Finding a crystal with a chosen effective electron mass among crystals that contain selenium

Consider 12 crystals that contain selenium. Using PBE in VASP, we calculate the effective electron mass candidate by candidate until one reaches 0.067 mₑ within 0.010 mₑ.

Earlier calculations give the band gap of each candidate, as listed in the table below.

| candidate | band gap (eV) |
|---|---|
| Mg4Cd2Te3Se2S (Cm) | 1.2 |
| Zn4TeSe2S (I-4) | 1.2 |
| RbAuSe (Cmcm) | 1.7 |
| Ga2Tl2SeS3 (Pm) | 1.0 |
| KNaAg2Se2 (Cm) | 0.5 |
| ZnPb3Se3S (R3m) | 0.9 |
| CaY4CdSe8 (F-43m) | 1.3 |
| ZnCd2TeSeS (Pmm2) | 0.4 |
| Cd3PbSe2S2 (Pm) | 0.8 |
| ZnCd3Te2SeS (Pmm2) | 0.5 |
| Zn3GeTeSe2S (Pm) | 0.7 |
| Zn2Cd3SeS4 (R3m) | 0.6 |

For crystals that contain selenium, earlier results indicate that band gap and effective electron mass mostly rise together: those with a larger band gap tend to have a larger effective electron mass. We let this steer the search.

1. For CaY4CdSe8, our first candidate, the result is 0.276 mₑ.
2. This is too high, so we turn to a crystal with a smaller band gap: ZnPb3Se3S, whose band gap is 0.9 eV. It gives 0.316 mₑ.
3. The result for ZnPb3Se3S moved away from the target, against the rule of thumb, so the band gap is not all that counts. We continue the search. Since the result is too high, we choose KNaAg2Se2, whose band gap of 0.5 eV is smaller. The calculation gives 0.196 mₑ.
4. We are above the target and therefore move to a smaller band gap. For ZnCd2TeSeS, at 0.4 eV, we find 0.070 mₑ.

This is the crystal we were looking for, and it took four runs to find it.